Finding the share of Cl replaced by Br that gives LiCl (rock salt) a chosen longitudinal speed of sound

Runs with r2SCAN in GPAW are used to find the share of Cl replaced by Br that brings the longitudinal speed of sound of LiCl (rock salt) to 5.80 km/s, within 0.09 km/s. Calculations are available only at 0, 25, 50, 75 and 100 %.

The search starts at 75 %, which gives 4.22 km/s.

The value is too low. With one run the direction is unknown, so a second is made at 25 %, giving 5.06 km/s.

The last step went the right way but not far enough, so the next run is at 0 %. It gives 5.76 km/s.

The result is within the tolerance, and no further run is needed.